This section looks for a minimum direct gap of 3.679 eV, within 0.200 eV, among 14 crystals that contain silicon. We compute the minimum direct gap of each candidate separately, with PBE in GPAW 26.7.0. All structures were first relaxed with r2SCAN. The calculations here used those structures. The table below gives the known mean atomic mass of each candidate.

```
candidate              mean atomic mass (u)
CrSi2 (P6_422)                         36.1
Si3CO8 (Fmm2)                          18.7
SiGe5 (I-4m2)                          65.2
Si3SnO8 (P-4m2)                        27.6
Zr2Hf4SiGeO16 (P-4m2)                  52.2
Si3Ge (P3m1)                           39.2
HgSiH2O4 (Pmc2_1)                      36.8
SiGeO4 (Imm2)                          27.5
Mg3Si2Ge2SnN8 (P1)                     31.6
Si3SnO8 (Fmm2)                         27.6
FeSi (P2_13)                           42.0
Mg2Si (antifluorite)                   25.6
TiSi3O8 (P3)                           21.7
SnSiO4 (Cmmm)                          35.1
```

The choice follows a trend seen in earlier results for crystals that contain silicon. Those with a higher mean atomic mass mostly have a smaller minimum direct gap.

We start with SiGeO4. The calculated minimum direct gap is 4.383 eV. Since the result is too high, Mg3Si2Ge2SnN8 comes next. Its mean atomic mass of 31.6 u is higher. The calculation gives 1.954 eV. This lies below the target. We therefore try Si3SnO8 (P-4m2), whose mean atomic mass is lower, at 27.6 u. Its result is 3.651 eV. This is the crystal that was looked for. The search took three runs.